Selecting from crystals of three elements by band gap

The search covers 13 crystals of three elements. For each candidate, CP2K calculates the band gap with PBE+D4. The target is 2.4 eV, with a tolerance of 0.1 eV.

The table below gives the known mean atomic mass of each candidate.

| candidate | mean atomic mass (u) |
|---|---|
| CsCaF3 (cubic perovskite) | 46.00 |
| Ga4PN3 (Imm2) | 43.99 |
| AlBN2 (Amm2) | 16.45 |
| Ga2SeS (P-6m2) | 62.62 |
| K5Ba2Sb3 (I4/mmm) | 83.54 |
| Sr2ZnN2 (I4/mmm) | 53.73 |
| Rb3NaBr4 (Pm-3m) | 74.88 |
| AlInAs2 (R3m) | 72.91 |
| Cd3HgSe4 (Pm) | 106.71 |
| BiSbSe3 (R3m) | 113.53 |
| Al2SbP (P3m1) | 51.67 |
| BaCd2As2 (P-3m1) | 102.40 |
| AuBiO2 (P4mm) | 109.49 |

In earlier results for crystals of three elements, the mean atomic mass and the band gap mostly move in opposite directions. Candidates with a higher mean atomic mass are therefore expected to have a smaller band gap. This guides the choice.

BaCd2As2 is calculated first. It gives 0.2 eV. The value is too low. AlInAs2 is calculated next, because its mean atomic mass of 72.91 u is lower. The result is 0.4 eV. This result is too low. The next candidate therefore has a lower mean atomic mass. It is Ga4PN3, with a mean atomic mass of 43.99 u. Its result is 0.3 eV. Ga4PN3 breaks the expected tendency. Its result is further from the target than before. The mean atomic mass is therefore not the only factor. Since the value is too low, the next crystal needs a lower mean atomic mass. AlBN2 has a mean atomic mass of 16.45 u. Its calculated value is 2.4 eV. The sought crystal has been found. No further candidates are checked.